Search over biaxial strain in the (0001) plane for a set band gap in MgZn3S4 (P3m1)

We want the biaxial strain in the (0001) plane that brings the band gap of MgZn3S4 (P3m1) to 2.357 eV, give or take 0.007 eV. Calculations with PBE, run in SIESTA, are used to find it. Runs can only be done at -0.75, 0, +0.75 and +1.5 %. Nothing in between is available.

A first calculation at 0 % comes out at 2.337 eV. As the value is too low and a single run gives no direction, the next run is at -0.75 %. It comes out at 2.358 eV. Inside the tolerance, so no further runs are needed. Two runs in all.